The question for Mn3CrGe4 (R3) is this: at which strain along [0001] under uniaxial stress does its density come to 7.64 g/cm³, within 0.01 g/cm³? Calculations with PET-OMat-S in UPET will tell us. The calculations, however, can be carried out only at -3.6, -2.4, -1.2 and 0 %, so any answer has to come from among these settings.

At 0 %, the first calculation gives a value of 7.59 g/cm³. To correct a value that is too low, we use the fact that stretching a crystal usually lowers its density. It points to -1.2 % as the next setting, for which we find 7.64 g/cm³. The result therefore lies close enough to the target of 7.64 g/cm³, and we stop after two runs.